For PdPtGe2 (Pmn2_1), the pressure is sought at which the volume per atom amounts to 16.11 Å³, with a tolerance of 0.04 Å³. Calculations with PBE in SIESTA 5.4.2 serve to find it. The settings open to calculation are restricted to 0, 2.5, 5 and 7.5 GPa.

A first calculation is made at 0 GPa, giving 16.97 Å³. Because the current result is too high and pressure lowers the volume per atom, the search proceeds to 2.5 GPa. The value found there is 16.67 Å³. If the last two runs are joined by a straight line, the target is reached at about 7.2 GPa. The nearest setting that can be used is 7.5 GPa, where the value is 16.13 Å³. Since this falls within the tolerance, the search is complete, three runs having been made.